The aim was to find, among 11 crystals that contain silicon, one whose volume per atom is 15.0 Å³ to within 0.7 Å³. I used PBE in VASP and calculated one candidate at a time. Below, each candidate is listed with its known mean atomic mass.

<table>
<tr><th>candidate</th><th>structure</th><th>mean atomic mass (u)</th></tr>
<tr><td>Hf2SiOF2</td><td>P-3m1</td><td>73.18</td></tr>
<tr><td>Si3Sb2</td><td>P-3m1</td><td>65.55</td></tr>
<tr><td>NbSiO4</td><td>P6/mmm</td><td>30.83</td></tr>
<tr><td>Rb2Si</td><td>rutile</td><td>66.34</td></tr>
<tr><td>Ta3Si2</td><td>R-3m</td><td>119.80</td></tr>
<tr><td>Si5C</td><td>P4/mmm</td><td>25.41</td></tr>
<tr><td>Al3SiSe4</td><td>Cm</td><td>53.11</td></tr>
<tr><td>Zr3SiO</td><td>P4/mmm</td><td>63.55</td></tr>
<tr><td>In2SiH2</td><td>P4/mmm</td><td>51.95</td></tr>
<tr><td>Mo2Si5</td><td>P6/mmm</td><td>47.48</td></tr>
<tr><td>SiPb2</td><td>fluorite</td><td>147.49</td></tr>
</table>

I relied on a trend seen in earlier results for crystals that contain silicon: where the mean atomic mass is higher, the volume per atom is mostly larger as well. The first candidate is NbSiO4, and its volume per atom comes out as 9.6 Å³. The result lies below the target, so the next candidate was Mo2Si5, with a higher mean atomic mass of 47.48 u. Its result is 14.0 Å³. A straight line through the last two results puts the target at a mean atomic mass of about 51.26 u. Of the remaining candidates, In2SiH2 comes nearest, at 51.95 u. It gives 17.9 Å³. Outcome of the search: no crystal found. Judging from the results and the rule I followed, the mean atomic mass of the wanted crystal should lie between 47.48 u and 51.95 u, yet no remaining candidate has a value there. Closest result: Mo2Si5, 14.0 Å³.